# The band gap of Sb2Te2Se (single layer) as a function of the biaxial strain in its plane

We seek the biaxial strain in its plane at which Sb2Te2Se (single layer) attains a band gap of 0.67 eV, within 0.01 eV, using PBEsol calculations in VASP. Calculations are, however, available only at 0, +0.75, +1.5 and +2.25 %, so the answer must be drawn from these settings alone.

At +0.75 %, the calculation yields 0.73 eV.

To learn how the value responds, a second calculation is carried out at +1.5 %, the first having come out too high. It yields 0.66 eV.

This falls within the tolerance, and the search concludes after two runs.